The question here is what pressure brings the volume per atom of CuPt (P4/mmm) to 13.427 Å³, within 0.040 Å³. Runs with PBE in CP2K 2026.2 are used to find it. The data set contains runs for 0, 3, 6, 9 and 12 GPa, and for no other settings.

At 3 GPa, the first calculation gives 13.805 Å³.

So far the value is too high. It is known that pressure lowers the volume per atom. This points to 9 GPa as the next setting, and the run there gives 13.432 Å³.

This meets the target of 13.427 Å³ within the tolerance. The search took two runs in total.